## Tuning the mean nearest-neighbour distance of GaN (wurtzite) by biaxial strain in the (0001) plane

At which biaxial strain in the (0001) plane the mean nearest-neighbour distance of GaN (wurtzite) reaches 1.9637 Å, within 0.0003 Å, is determined below by a series of r2SCAN calculations in VASP. The available runs are restricted to the settings 0, +1.2, +2.4 and +3.6 %.

Starting at 0 %, the calculation returns 1.9489 Å. The last value was too low. Because stretching a crystal usually moves its atoms apart, the search continued at +1.2 %, where the value is 1.9608 Å. The last step brought the result closer without reaching the target. A further step to +3.6 % gives 1.9644 Å. Because the target falls between the results for +1.2 % and +3.6 %, the calculation is repeated at +2.4 %, between them, giving 1.9636 Å. The value is within the tolerance of the target, so the search stops here, after four runs in total. Interpolation between the runs places exactly 1.9637 Å at about +2.55 %.